The aim here is to find the strain along [11-20] under uniaxial stress at which the uniaxial stress of SiGe2Sn (P3m1) reaches -3.337 GPa, within 0.300 GPa. This is done with calculations using LDA in VASP. It should be kept in mind that runs are possible only at -3, -1.5, +1.5 and +3 %.

Starting at +3 %, the calculated value is 3.009 GPa.
The current result is too high. From physics it is known that more stretching needs more tensile stress. Following this, the next run used +1.5 % and gave 1.540 GPa.
The last two results suggest, using a straight line, that the target lies at about -3.5 %. The run at -3 %, the nearest available setting, gives -3.327 GPa.
The result is within the tolerance, so the search is complete after three runs.

The following table gathers every run from this section, listed in the order they were made.

| strain (%) | uniaxial stress (GPa) |
|---|---|
| 3 | 3.009 |
| 1.5 | 1.540 |
| -3 | -3.327 |